We look for the biaxial strain in the (001) plane at which Cs2TaNbO6 (Pmm2) has a volume per atom of 17.548 Å³. A result within 0.020 Å³ of this counts as a match. All runs use WC in SIESTA. It helps to know from the start that runs are possible only at -3.6, -2.4, -1.2 and 0 % and at no setting in between.

As a starting point we choose -3.6 %, and the calculation gives 17.172 Å³. The value so far is too low. We know that stretching a crystal usually gives it more volume, so the next setting should lie on the side this points to. We try -2.4 %, which gives 17.334 Å³. If we draw a straight line through the last two results, it meets the target at roughly -0.8 %. We take the closest available setting, -1.2 %, and get 17.459 Å³. The last two runs define a straight line, and that line reaches the target near -0.3 %. The closest setting on offer is 0 %. It gives 17.549 Å³. We have reached 17.548 Å³ within the tolerance, and the search ends here.

The following table gathers the runs we have just walked through, from first to last.

```
strain (%),volume per atom (Å³)
-3.6,17.172
-2.4,17.334
-1.2,17.459
0,17.549
```